Crystals of space group P2_1 screened for a target band gap

Which of 15 crystals of space group P2_1 has a band gap of 3.487 eV, within 0.100 eV? To answer this, the band gap was calculated for one candidate at a time with PBEsol in VASP.

Listed below is the mean nearest-neighbour distance for each candidate, as known from earlier calculations.

```
candidate     mean nearest-neighbour distance (Å)
Pd4Si3Ge                                    2.441
InCo2P                                      2.226
LaNbO4                                      2.000
FePdAs2Se2                                  2.352
Ni4Si3Ge                                    2.279
K2ZnCdO3                                    2.184
Cd3S3O10                                    1.658
Mg2AlInP2O10                                1.667
IrRuSiGe                                    2.408
ScTaO4                                      2.013
Pt4Si3Ge                                    2.430
HfSnS4                                      2.491
CoIrGe2                                     2.381
ZnH4SN2                                     1.326
MnGaFeAs                                    2.355
```

Since, for crystals of space group P2_1, a larger mean nearest-neighbour distance has mostly been found together with a smaller band gap, this trend served as a guide for the choice.

The first candidate is IrRuSiGe, with a calculated band gap of 0.000 eV. Since the value falls short, a candidate with a smaller mean nearest-neighbour distance comes next. That is Cd3S3O10 (1.658 Å), which gives 3.471 eV. Because this result lies within the tolerance, this crystal is the one sought, identified after two runs.